# Tuning the mean nearest-neighbour distance of Nb3Mo3C4 (P4mm) by pressure

Target: a mean nearest-neighbour distance of 2.0903 Å for Nb3Mo3C4 (P4mm), within 0.0006 Å. The setting varied is pressure, and the mean nearest-neighbour distance is calculated with PBEsol using VASP 6.6.1. Runs are available only at 0, 2.5, 5 and 7.5 GPa.

The first run, at 7.5 GPa, gives 2.0831 Å.

At this stage the value is too low. Given that pressure usually brings the atoms closer together, 2.5 GPa is the setting to try. It returns 2.0904 Å. The result meets the target (2.0903 Å) within tolerance. Search complete.